Problem: 15 crystals of space group Pm that contain sulfur are candidates for a band gap of 0.92 eV, within 0.06 eV. We calculate them one by one with HSE06@PBE in GPAW. The geometries come from an earlier relaxation with another method, PBE+D3(BJ).

For each candidate, the mean atomic mass is given:

| candidate | mean atomic mass (u) |
|---|---|
| Sb4TeSeS2I4 | 105.44 |
| WMo3Te2S6 | 76.60 |
| Bi4SeS5 | 107.52 |
| As4Se2S2Br3Cl | 66.41 |
| W2Mo2SeS7 | 71.91 |
| Bi2Sb2Se3S3 | 99.46 |
| GaIn3Se3S | 85.39 |
| Bi4SeS3Cl4 | 96.07 |
| As2SeSBrCl | 62.70 |
| As4Se2S2BrCl3 | 59.00 |
| ZrHfSe3S3 | 75.35 |
| ZrPtSe2S2 | 84.73 |
| Ga4Te2SeS | 80.64 |
| Bi2Sb6Te6Se5S | 117.05 |
| Bi4Sb4Te6SeS5 | 116.39 |

Guide: in earlier results for crystals of space group Pm that contain sulfur, the band gap is mostly smaller where the mean atomic mass is higher.

We start with Bi2Sb6Te6Se5S: 0.66 eV. Since the value is too low, Bi4SeS5 follows, its mean atomic mass being lower at 107.52 u. It yields 0.93 eV. This is the one looked for. It agrees with 0.92 eV within the tolerance.